Search over pressure for W2Mo2Se5S3 (P3m1), target lattice parameter a 3.17 Å within 0.01 Å, using PET-OMAD-S+D3(BJ) in UPET. Choice of setting is restricted to 0, 2, 4, 6 and 8 GPa.

First run at 0 GPa: 3.19 Å.
Pressure usually shortens the lattice parameters. With the value too high, this points to 4 GPa, which gives 3.15 Å.
A straight line through the last two results points to about 2.0 GPa. 2 GPa is the nearest setting and gives 3.17 Å.
The target of 3.17 Å is met within tolerance, so the search stops here.